Calculations with PBE+D3(BJ) in VASP 6.6.1 are used to locate the strain along [11-20] under uniaxial stress at which the Fermi velocity of HfTeS (P3m1) equals 4.04 ×10⁵ m/s to within 0.03 ×10⁵ m/s. Runs are available only at -2, -1, 0, +1 and +2 %.

We begin at 0 % and obtain 3.88 ×10⁵ m/s. This is too low, and one run does not show which way to go, so a second run is made at +2 %. It gives 3.68 ×10⁵ m/s.

A straight line through the last two runs reaches the target at about −1.6 %. The nearest available setting, −2 %, gives 4.21 ×10⁵ m/s. The last two results, joined by a straight line, point to about −0.7 %. We run the nearest available setting, −1 %, and obtain 4.04 ×10⁵ m/s. The value falls inside the tolerance, and the search ends here.